Finding the biaxial strain in the (001) plane that gives NbMoSi2Ge2 (Pm) a chosen density

In this search, the setting that changes is the biaxial strain in the (001) plane, and the goal is a density of 6.795 g/cm³ for NbMoSi2Ge2 (Pm), within 0.020 g/cm³. All runs use r2SCAN in VASP 6.6.1. Only the following settings can be computed: -1.5, -0.75, 0, +0.75 and +1.5 %.

We begin at +0.75 %, which gives 6.880 g/cm³. With the current result too high, physics offers a clear hint: stretching a crystal usually lowers its density. Following that hint, the search moves to +1.5 %, which gives 6.801 g/cm³. This result is within the tolerance, which brings the search to an end.